I looked for a crystal with a minimum direct gap of 1.881 eV, within 0.100 eV, among 12 crystals that contain zinc, working through them one at a time with PBE in CP2K 2026.2. Before these calculations, the structures were relaxed with r2SCAN. The mean atomic mass, which did not need calculating, is given for each candidate in the table below.

```json
[
  {"candidate": "MgZnO2 (R-3m)", "mean atomic mass (u)": 30},
  {"candidate": "Zn4Cd2Te3S3 (Cm)", "mean atomic mass (u)": 80},
  {"candidate": "NaZnF3 (Pnma)", "mean atomic mass (u)": 29},
  {"candidate": "Mg4Zn3O7 (C2/m)", "mean atomic mass (u)": 29},
  {"candidate": "ZnS (zinc blende)", "mean atomic mass (u)": 49},
  {"candidate": "ZnS (NiAs type)", "mean atomic mass (u)": 49},
  {"candidate": "ZnCdHgTe3 (Cm)", "mean atomic mass (u)": 127},
  {"candidate": "K4ZnAsP (R3m)", "mean atomic mass (u)": 47},
  {"candidate": "Mg3Zn5Te8 (Pm)", "mean atomic mass (u)": 89},
  {"candidate": "Zn4SiSnO8 (I-4)", "mean atomic mass (u)": 38},
  {"candidate": "Mg3Zn3Ga4N8 (C2)", "mean atomic mass (u)": 37},
  {"candidate": "Mg3Zn5Se8 (Pm)", "mean atomic mass (u)": 64}
]
```

The choice was guided by earlier results for crystals that contain zinc, where those with a higher mean atomic mass mostly have a smaller minimum direct gap. The search began with ZnCdHgTe3, at 0.224 eV. That is too low, so next I took a crystal with a lower mean atomic mass: Zn4Cd2Te3S3, whose mean atomic mass is 80 u. It gave 0.495 eV. This was too low, which called for a lower mean atomic mass. I chose Zn4SiSnO8 at 38 u, and the result was 1.939 eV. That matches 1.881 eV, so this crystal is the one the search was after.